Minimum direct gap of GaAl3N4 (Pm) as a function of shear strain between [100] and [010]

We look for the shear strain between [100] and [010] at which GaAl3N4 (Pm) has a minimum direct gap of 4.07 eV, within 0.01 eV. The runs use r2SCAN in the unnamed code. Only the following settings are available for calculation: 0, +1.2, +2.4 and +3.6 %.

At +3.6 %, the first run yields 4.03 eV. The first run lies at a limit of the range, and its result is too low. Only one direction is left. The run at +2.4 % gives 4.07 eV. The deviation from the target 4.07 eV is within the tolerance. The search ends here.